## Biaxial strain in the (0001) plane required for a chosen mean nearest-neighbour distance in NbWSeS3 (P3m1)

At what biaxial strain in the (0001) plane does the mean nearest-neighbour distance of NbWSeS3 (P3m1) reach 2.4458 Å, within 0.0008 Å? We answer this with PBE+D3(BJ) calculations in GPAW. The settings open to us are limited to -2.4, -1.6, -0.8 and 0 %.

At 0 % the result is 2.4562 Å. The value so far is too high. Since stretching a crystal usually moves its atoms apart, the next run uses −0.8 %, which gives 2.4506 Å. The last two points, joined by a straight line, meet the target at about −1.49 %. We used −1.6 %, the nearest setting, which gives 2.4455 Å. That meets the tolerance, and the search finishes after three runs.

All runs are collected in the following table, in the order in which they were performed.

```
strain (%)  mean nearest-neighbour distance (Å)
0                                        2.4562
−0.8                                     2.4506
−1.6                                     2.4455
```